# Determination of the pressure at which ZnCdTe2 (P-4m2) attains a prescribed minimum direct gap

At which pressure does the minimum direct gap of ZnCdTe2 (P-4m2) come to 1.919 eV, within 0.020 eV? Calculations with HSE06@PBE, carried out in GPAW, are used to answer this. All calculations use crystal structures that had previously been relaxed with r2SCAN. Only the settings 0, 1.5, 3 and 4.5 GPa are available for the runs.

Starting at 0 GPa, the calculation gives 1.576 eV.

The first run, at the extreme setting, gave a value that was too low, which leaves only one direction open. The run at 3 GPa comes next and yields 1.825 eV.

A linear estimate from the last two results places the target at about 4.1 GPa. The closest setting available, 4.5 GPa, gives 1.928 eV.

The target is thus met within the tolerance, and the search concludes after three runs.